Crystals with the cubic perovskite structure: selection by band gap

Task: find which of 10 crystals with the cubic perovskite structure has a band gap of 4.68 eV, within 0.10 eV. The band gap is calculated for one candidate at a time with r2SCAN+rVV10 in the unnamed code.

For guidance, the mean atomic mass of each candidate is known and tabulated here.

| candidate | mean atomic mass (u) |
|---|---|
| SrZrO3 | 45 |
| CsPbCl3 | 89 |
| PbTiO3 | 61 |
| RbMnF3 | 39 |
| SrHfO3 | 63 |
| KZnF3 | 32 |
| CsSnI3 | 126 |
| TlMnCl3 | 73 |
| KCdF3 | 42 |
| KMgF3 | 24 |

Among crystals with the cubic perovskite structure, a higher mean atomic mass has mostly gone with a smaller band gap in earlier results, and the search uses this to choose the next candidate.

1. First candidate: PbTiO3. Calculated band gap: 1.90 eV.
2. Below target. The next candidate, KMgF3, has a lower mean atomic mass of 24 u and returns 8.33 eV.
3. Linear estimate from the last two points: mean atomic mass about 45 u. The closest remaining candidate is SrZrO3, at 45 u, which yields 3.91 eV.
4. Fitting a straight line to the last two results gives a mean atomic mass near 41 u. KCdF3, with 42 u, is closest among those left and returns 3.78 eV.
5. The value for KCdF3 went the wrong way, which shows that mean atomic mass is not all that counts. The search proceeds. Since the result is below target, KZnF3 is chosen for its lower mean atomic mass of 32 u. It gives 4.62 eV.

This is the crystal that was looked for, and the search ends.